**Search for the share of Al replaced by Zn at which Mg5Al3 (Amm2) reaches a target density**

The target is a density of 2.5 g/cm³ for Mg5Al3 (Amm2), with an accepted deviation of 0.1 g/cm³. The required share of Al replaced by Zn is found from a series of PBE calculations in the unnamed code. No setting other than 0, 33.3, 66.7 and 100 % can be used in a run.

The search is started at 100 %, where 3.4 g/cm³ is found.

The first run was made at the extreme setting of the range, and the value obtained there was too high. Only settings on one side remain, so 33.3 % is run next. It gives 2.5 g/cm³.

The search therefore ends, the target of 2.5 g/cm³ having been reached within the tolerance after two runs.